For B4AsP2N (Amm2), a volume per atom of 10.49 Å³ is wanted, with a tolerance of 0.04 Å³. The pressure is changed from run to run, and the volume per atom is calculated each time with PBE in CP2K. It should be kept in mind that runs are possible at 0, 4, 8 and 12 GPa and at no other settings.

The search is started at 0 GPa, where 10.87 Å³ is obtained. So far the result is too high. It is known that pressure lowers the volume per atom. Accordingly, 4 GPa is tried next, and 10.62 Å³ is obtained. Since the last step was in the right direction but too short, the next run is made at 8 GPa, further along. It gives 10.40 Å³. The search ends here without success. Between 4 GPa and 8 GPa there is no further setting, and the target of 10.49 Å³ is passed somewhere between their results, yet both lie outside the tolerance. 8 GPa gives the nearest value, 10.40 Å³. Interpolating linearly, about 6.4 GPa would be needed.